## Which of the films that contain gallium meets an ionisation energy target

Target ionisation energy 4.66 eV, tolerance 0.05 eV, among 14 films that contain gallium. Calculations one candidate at a time, PBE in VASP.

Known band gap per candidate, taken from previous calculations:

| candidate | crystal structure | film | band gap (eV) |
|---|---|---|---|
| GaIn2As3(100) | Imm2 | 8.5 Å | 0.86 |
| Ga3Sb2As(11-20) | P3m1 | 8.6 Å | 0.68 |
| Ga3Sb2P(100) | I-4m2 | 4.2 Å | 0.59 |
| Al3GaSb2P2(11-20) | R3m | 8.3 Å | 0.94 |
| LiGaSe2(11-20) | R3m | 6.1 Å | 1.45 |
| Al2GaSb2As(100) | Imm2 | 4.3 Å | 1.51 |
| Ga2PN(11-20) | – | 8 Å, N at the surface | 0.83 |
| GaInTe2(11-20) | R-3m | 4.3 Å | 0.61 |
| GaAuTe2(11-20) | R3m | 9.1 Å | 0.73 |
| AlGaO3(10-11) | R-3 | 8.1 Å | 2.59 |
| AlGa2Sb2As(11-20) | P3m1 | 8.6 Å | 0.84 |
| Ga5As3P2(11-20) | R3m | 8.0 Å | 1.15 |
| AlGa2P2N(010) | Cm | 3.7 Å | 2.19 |
| Al3Ga2Sb4As(11-20) | R3m | 8.7 Å | 0.78 |

Earlier results for films that contain gallium show that a larger band gap mostly goes with a higher ionisation energy. This guides the choice of the next candidate.

First run on Ga2PN(11-20): 5.09 eV.

The result is too high. The next candidate is Ga3Sb2P(100), with a smaller band gap of 0.59 eV. It gives 4.70 eV.

The target was 4.66 eV, and this crystal meets it. Search stopped after two runs.